Finding the strain along [001] under uniaxial stress that gives AlInO3 (Cm) the wanted minimum direct gap

I looked for the strain along [001] under uniaxial stress at which AlInO3 (Cm) has a minimum direct gap of 2.30 eV, allowing 0.01 eV either way, using r2SCAN in VASP 6.6.1. All structures had first been relaxed with PBE, and the calculations were made on those. Runs are possible only at the following settings: -2.25, -1.5, -0.75 and 0 %.

At -2.25 %, the first calculation gave 2.43 eV. With the extreme setting of the first run giving too high a result, every remaining candidate lay on a single side of it. Of these, -0.75 % was tried next, and the calculation returned 2.29 eV. With this result the target is met within the tolerance, after two runs.